At which biaxial strain in the plane normal to [111] does the pressure of HfC (rock salt) come to 6.0 GPa, to within 0.6 GPa? This is answered here by PBE calculations using the unnamed code. Calculations are available only at the settings -2.08, -1.67, -1.25, -0.83, -0.42, +0.42, +1.25, +1.67, +2.08 and +2.5 %.

The initial run is carried out at +2.08 % and gives -6.7 GPa. The current value being too low, the next setting is taken on the side indicated by the fact that stretching a crystal lowers the pressure in it. At -0.42 %, 1.5 GPa is found.

The last two runs, joined by a straight line, put the target at roughly -1.79 %. The run is made at -1.67 %, the nearest available setting, and gives 6.2 GPa. The target of 6.0 GPa is thus reached within the tolerance, and the search ends here.

A complete record of the runs, arranged in the order of execution, is given in the table below.

| strain (%) | pressure (GPa) |
|---|---|
| 2.08 | -6.7 |
| -0.42 | 1.5 |
| -1.67 | 6.2 |